# Search over pressure for a prescribed lattice parameter a of B2AsN (P-4m2)

The question is at which pressure the lattice parameter a of B2AsN (P-4m2) equals 2.927 Å, to within 0.002 Å. It is answered by SG4 calculations carried out in VASP 6.6.1. Runs are available only at the following settings: 0, 2, 4 and 8 GPa.

At 0 GPa, the calculated value is 2.963 Å. Because pressure usually shortens the lattice parameters, and the value obtained so far is too high, the search moves to 4 GPa. This run gives 2.944 Å.

A straight line through the last two runs reaches the target at about 7.6 GPa. The nearest available setting is 8 GPa, which gives 2.926 Å. The search is terminated: the tolerance is satisfied after three runs.

The table records each run in the sequence in which it was performed.

```
pressure (GPa)  a (Å)
0               2.963
4               2.944
8               2.926
```